Setting the band gap of Mg2GeSnN4 (Pc) through the biaxial strain in the (001) plane

Search over biaxial strain in the (001) plane for Mg2GeSnN4 (Pc), target band gap 2.95 eV within 0.01 eV, using HSE06@PBE in GPAW. Relaxation of the structures was done earlier, with PBEsol. Settings other than -1, 0, +1 and +2 % cannot be run.

Run 1, at 0 %, gives 3.00 eV. The result is too high. To find the direction, a run at −1 % follows: 3.04 eV.

A straight line through the last two results points to about +1.2 %. +1 % is the nearest setting and gives 2.95 eV. This lies within tolerance. No further runs are needed.